# Finding the pressure that gives NaLiB2O4 (I-4) the minimum direct gap we want

At which pressure does NaLiB2O4 (I-4) reach a minimum direct gap of 11.218 eV, within 0.020 eV? We answer that by running GLLB-SC calculations in GPAW 26.7.0. All structures had already been relaxed with PBE before these calculations. The runs are limited to 0, 1.5, 3, 4.5 and 6 GPa, with nothing in between.

Starting at 0 GPa, we get 10.958 eV. Here the first run already used the outermost setting and landed too low. With only one side left to try, we take 3 GPa, and the result is 11.161 eV.

A linear estimate based on the last two runs says about 3.8 GPa. The nearest setting we have is 4.5 GPa, giving 11.262 eV. We end up between 3 GPa and 4.5 GPa, two adjacent settings whose results straddle 11.218 eV. Neither is close enough. If we pick the nearer, that's 4.5 GPa at 11.262 eV, and a straight line between the two results crosses the target at around 3.8 GPa.

All the runs we just went through are collected below, in the order they were made.

| pressure (GPa) | minimum direct gap (eV) |
|---|---|
| 0 | 10.958 |
| 3 | 11.161 |
| 4.5 | 11.262 |